The search covers 15 films with (10-10) faces, looking for a net spin moment per atom of 2.058 μB within 0.070 μB. I calculated the net spin moment per atom for one candidate at a time, with PBE in VASP 6.6.1.

Earlier calculations give the mean nearest-neighbour distance for every candidate, listed here:

| candidate | crystal structure | film | mean nearest-neighbour distance (Å) |
|---|---|---|---|
| MnTe(10-10) | NiAs type | 7.3 Å | 2.76 |
| ZnCo(10-10) | NiAs type | 4.5 Å | 2.41 |
| Co2Rh(10-10) | CdI2 type | 11.3 Å | 2.45 |
| Co(10-10) | P6_3/mmc | 6.5 Å | 2.44 |
| Hf2CrN3(10-10) | P-3m1 | 5.5 Å | 2.01 |
| CoPd(10-10) | R-3m | 3.9 Å | 2.50 |
| Ta4V2C3(10-10) | – | 8 Å, V at the surface | 2.11 |
| Ni2Pd(10-10) | CdI2 type | 11.4 Å | 2.46 |
| FeNi(10-10) | R-3m | 4.4 Å | 2.41 |
| Cr3Sb2P(10-10) | – | 10 Å, P at the surface | 2.62 |
| FeGe(10-10) | P6/mmm | 10.0 Å | 2.43 |
| Ti2Nb4C3(10-10) | – | 8 Å, Ti at the surface | 2.13 |
| Cr3GeSb2(10-10) | – | 10 Å, Ge at the surface | 2.62 |
| Co2Pd(10-10) | CdI2 type | 11.4 Å | 2.44 |
| CoRh(10-10) | NiAs type | 6.9 Å | 2.52 |

Earlier results for films with (10-10) faces show that those with a larger mean nearest-neighbour distance mostly have a larger net spin moment per atom. That gives a sensible way to choose which candidate to try.

The search begins with FeNi(10-10). Its net spin moment per atom is 1.784 μB. The result is below the target. I therefore moved to a crystal with a larger mean nearest-neighbour distance, namely CoPd(10-10) (2.50 Å), which gives 1.150 μB. The result for CoPd(10-10) moved away from the target, against the rule of thumb, so the mean nearest-neighbour distance is not all that counts. The search goes on. Since the value falls short, the next candidate is MnTe(10-10), whose mean nearest-neighbour distance of 2.76 Å is larger. The result is 2.048 μB. This is close enough to the target of 2.058 μB, so the search ends here, after three runs.